## Screening of crystals that contain germanium by band gap

Among 14 crystals that contain germanium, a crystal with a band gap of 0.812 eV, to within 0.200 eV, was sought. Candidates were calculated one after another with r2SCAN+D3(BJ), using VASP. These calculations were performed on structures relaxed in advance with PBE. For all candidates, the mean atomic mass was available beforehand. The values are listed below.

| candidate | structure | mean atomic mass (u) |
|---|---|---|
| SiGe5Sb8 | Pm | 97.5 |
| MgGeO3 | C2/m | 29.0 |
| K2Hg3Ge2Se8 | C2 | 97.1 |
| Ge3N4 | Fd-3m | 39.1 |
| Si2GeSn3N8 | Pm | 42.6 |
| Si3GeO8 | C2/m | 23.7 |
| Ge3Sb4 | P6_3/m | 100.7 |
| Si3GeO8 | P2/m | 23.7 |
| K2Hg3Ge2S8 | C2 | 72.1 |
| Mg10GeBi | C2 | 43.7 |
| GePb2C | Cm | 124.8 |
| MgCdGe2O6 | R3 | 37.8 |
| K2Hg3Ge2Te8 | C2 | 123.1 |
| GeO2 | I-4m2 | 34.9 |

Earlier work on crystals that contain germanium had shown a general tendency for a higher mean atomic mass to accompany a smaller band gap, and the search followed this tendency.

The search began with GeO2, which gave a band gap of 4.247 eV.

To lower the result, a candidate with a higher mean atomic mass was selected, namely K2Hg3Ge2Te8 (123.1 u). It gave 0.892 eV.

This crystal matched the target of 0.812 eV, and the search ended after two runs.